The target is a density of 7.00 g/cm³ ± 0.01 g/cm³ for Al2CuRu (Cmme). The strain along [100] under uniaxial stress is varied, and each setting is evaluated with PBEsol in VASP 6.6.1. Of all conceivable settings, runs are possible only at -2.4, -1.2, 0, +1.2 and +2.4 %.

Starting at +1.2 % gave 6.86 g/cm³. As the result is too low and stretching a crystal usually lowers its density, the search was moved accordingly. With 0 %, 6.91 g/cm³ was obtained.

Joining the last two results by a straight line puts the target at roughly −2.2 %. At −2.4 %, the nearest available setting, the result was 7.00 g/cm³. This is within the tolerance of the target, and the search was ended after three runs.